The question here is at which biaxial strain in the (001) plane the band gap of Si2GeSnO8 (Pm) reaches 4.326 eV, within 0.030 eV. Calculations with HSE06@PBE in GPAW are used to answer it. Structural relaxation had already been done with PBEsol, and the calculations use those structures. Only the settings -2, -1, 0, +1 and +2 % were available for the runs.

At 0 %, the first run yields 4.204 eV. One run does not reveal in which direction a higher value lies, so a second run is made at -1 %. The result is 4.339 eV.

Here the tolerance is met, and the search stops after two runs in total. Interpolating between the runs gives about -0.90 % as the setting for exactly 4.326 eV.